**How the density of Nb2O5 (C2/m) depends on biaxial strain in the (100) plane: status of the search**

My target is a density of 4.611 g/cm³ for Nb2O5 (C2/m), with a tolerance of 0.008 g/cm³. I vary the biaxial strain in the (100) plane and calculate each setting with PBEsol in the unnamed code. For this question I am limited to the settings -1.5, -0.75, 0, +0.75 and +1.5 %, and I cannot place runs between them.

At 0 % I get 4.537 g/cm³. The value so far was too low. Since stretching a crystal usually lowers its density, I moved to -1.5 %, on the side this points to, and obtained 4.613 g/cm³. This meets the target within the tolerance, so I concluded the search after two runs. The runs, interpolated, give about -1.461 % as the setting for exactly 4.611 g/cm³.